Calculations with PET-MAD-S 1.6 in UPET were run on one candidate at a time to find which of 10 crystals of space group Cm had a maximum zone-centre phonon frequency without LO shift of 191.05 cm⁻¹, within 20.00 cm⁻¹. Each candidate is listed below with its mean atomic mass, which was known before the search.

| candidate | mean atomic mass (u) |
|---|---|
| Sn4Se3S5 | 72.7 |
| AlGaIn4Sb6 | 107.2 |
| Mg2Hg2TeSe3 | 101.8 |
| Si2Ge3C5 | 33.4 |
| Ge2SnTe2S | 91.9 |
| Zn5Te4Se | 91.6 |
| Al6Sb3As2P | 59.0 |
| Hf3W4Si5 | 117.6 |
| Ga4In2Sb3N3 | 76.3 |
| Si5Ge4SnC2 | 47.8 |

For crystals of space group Cm, earlier results indicated that maximum zone-centre phonon frequency without LO shift mostly fell as mean atomic mass rose, with a higher mean atomic mass giving a lower maximum zone-centre phonon frequency without LO shift. Candidates were chosen accordingly.

Sn4Se3S5 was calculated first and gave 312.95 cm⁻¹. Being too high, the value called for a crystal with a higher mean atomic mass. Zn5Te4Se, at 91.6 u, was chosen and gave 204.63 cm⁻¹. The tolerance was met with this crystal, and the search ended.